The task here is to find the biaxial strain in the (001) plane that brings the density of Ti2PdIrSi4 (Pm) to 7.34 g/cm³, with a tolerance of 0.01 g/cm³. The answer comes from calculations with MACE-MPA-0 using MACE 0.3.16. Calculations are available only at the following settings: -3, -1.5, 0, +1.5 and +3 %.

At -3 %, the first calculation gives 7.54 g/cm³. The value so far is too high. Since stretching a crystal usually lowers its density, the next setting should lie on the side this indicates, so we try -1.5 %. It gives 7.49 g/cm³.

If we draw a straight line through the last two results, it meets the target near +3.0 %. We run at +3 %, the closest setting available, and obtain 7.26 g/cm³. A straight line through the last two runs reaches the target at about +1.4 %. The nearest available setting is +1.5 %, which gives 7.34 g/cm³. The result lies within the tolerance, so no further runs are needed.